Calculations with rMS-RPBEl, run in VASP, are made one candidate at a time to find which of 13 crystals of three elements reaches a band gap of 5.191 eV, within 0.200 eV. The structures used here come from an earlier relaxation with r2SCAN+rVV10. For every candidate, the mean atomic mass is known in advance and given below.

```
candidate          mean atomic mass (u)
HCCl2 (P2_1/c)                       21
GeSnSe2 (P2_1/c)                     87
PtMoTe4 (P-6m2)                     134
PbHCl2 (P2_1/c)                      70
GeSnSe2 (Pmn2_1)                     87
GeSnSe2 (Pmc2_1)                     87
NbMoTe4 (P-6m2)                     117
GeSnSe2 (P2_1/m)                     87
MoSnTe4 (P-6m2)                     121
SnHCl2 (P2_1/c)                      48
TiMoTe4 (P-6m2)                     109
SiHCl2 (P2_1/c)                      25
Ge2Sb2Te5 (P-3m1)                   114
```

Within crystals of three elements, those with a higher mean atomic mass have mostly shown a smaller band gap in earlier results, and this guides the search. Calculating Ge2Sb2Te5 first gives a band gap of 0.000 eV. Since the value is too low, we turn to HCCl2, with a lower mean atomic mass of 21 u. The result is 5.764 eV. A linear estimate from the last two results places the target near a mean atomic mass of 30 u. The closest remaining candidate is SiHCl2 (25 u), which yields 5.125 eV. With this result, the search has found its crystal after three runs.